We look for the share of N replaced by As that brings the mean nearest-neighbour distance of GaInN2 (Pmc2_1) to 2.500 Å, with a tolerance of 0.020 Å, using PBEsol calculations in the unnamed plane-wave code. Calculations are possible at 0, 25, 50, 75 and 100 %, but not at any setting in between.

We start at 25 %, which gives 2.086 Å. Since the value is too low and one run cannot indicate the direction, we try 0 % next. This gives 1.999 Å.

Moving this way made things worse, so the next run is at 50 %, on the opposite side. It gives 2.140 Å. The direction was right but the step too short, so we continue to 100 %, which gives 2.496 Å. The target of 2.500 Å is met within the tolerance, and the search ends here.

For reference, all of the runs are collected in the following table in the order they were made.

```
share replaced (%)	mean nearest-neighbour distance (Å)
25	2.086
0	1.999
50	2.140
100	2.496
```